The search covers 9 crystals that contain selenium and looks for a band gap of 1.341 eV, allowing 0.050 eV. Candidates are calculated singly with LDA (VWN), using FLEUR MaX-R8.1. Before these calculations, the crystal structures had been relaxed with a different method, PBE.

The mean atomic mass of every candidate is already known and is listed in the table below.

| candidate | mean atomic mass (u) |
|---|---|
| BeSe (zinc blende) | 43.99 |
| TaNbSe8 (P422) | 90.56 |
| Zn2SeS (P-4m2) | 60.45 |
| LiGaSeS (P3m1) | 46.92 |
| Hg2Pb2Se3S (Pm) | 135.57 |
| MgCdSeS (Pmm2) | 61.94 |
| Bi2SeO2 (I4/mmm) | 105.79 |
| HgSbSe2 (R-3m) | 120.07 |
| SrSnSe2 (R-3m) | 91.07 |

Earlier results for crystals that contain selenium indicate that a higher mean atomic mass mostly goes with a smaller band gap, and the workflow uses this to choose among the candidates. Starting the search, Hg2Pb2Se3S is calculated first and gives 0.275 eV. The result falls short of the target, so the search moves to SrSnSe2, whose mean atomic mass of 91.07 u is lower. It gives 0.970 eV. From the last two points, a linear estimate suggests a mean atomic mass of roughly 67.32 u. The candidate nearest to this is MgCdSeS, with 61.94 u, and its result is 1.329 eV. This crystal is therefore the one the search was looking for, and the search ends after three runs.